This search looks for the biaxial strain in the (0001) plane at which GaSe (R3m) has a band gap of 2.02 eV, within 0.03 eV. Each run uses TASK in GPAW. The input structures had been relaxed with PBE+D3(BJ). Runs are available only at -3, -1.5, 0, +1.5 and +3 %.

Starting at 0 %, the calculation gives 1.97 eV. This is too low. One run does not show which way to go, so a second run is made at +1.5 %. It gives 1.66 eV. The result moved away from the target. A run on the other side, at −1.5 %, gives 2.11 eV. The settings −1.5 % and 0 % are neighbours. The target of 2.02 eV lies between their results. Neither result is within the tolerance. The closer one is 0 %, with 1.97 eV. A straight line between the two results reaches the target at about −0.5 %.